To find the biaxial strain in the (10-10) plane that gives ZnS (P6_3mc) a band gap of 2.44 eV (within 0.01 eV), I ran a series of PBEsol+D3 calculations in SIESTA. The atomic positions and cell shapes were taken from a prior PBEsol relaxation. Only the following settings can be run: -1, -0.5, 0, +0.5 and +1 %.

I started at -1 %, which gives 2.46 eV. At an end of the range, the first value was too high. There is nothing further out to try, so the search steps inward to 0 %, where the value is 2.42 eV.

A straight line through the last two runs reaches the target at about -0.50 %. The nearest available setting is -0.5 %, which gives 2.44 eV. This result is close enough to 2.44 eV, and the search ends after three runs.